## Biaxial strain in the (0001) plane and the volume per atom of TaMo (R-3m)

This search looked for the biaxial strain in the (0001) plane that brought the volume per atom of TaMo (R-3m) to 17.62 Å³, within 0.05 Å³, using r2SCAN calculations in VASP. The settings open to the runs were limited to 0, +1.5, +3 and +4.5 %.

At 0 %, the first result was 16.72 Å³. The value so far was too low. Since stretching a crystal usually gives it more volume, the next run used +1.5 %, which gave 16.97 Å³. From the last two runs, a linear estimate placed the target near +5.4 %. The closest setting that could be used was +4.5 %, where the value was 17.63 Å³. That value was close enough to 17.62 Å³, and the search stopped there, having taken three runs.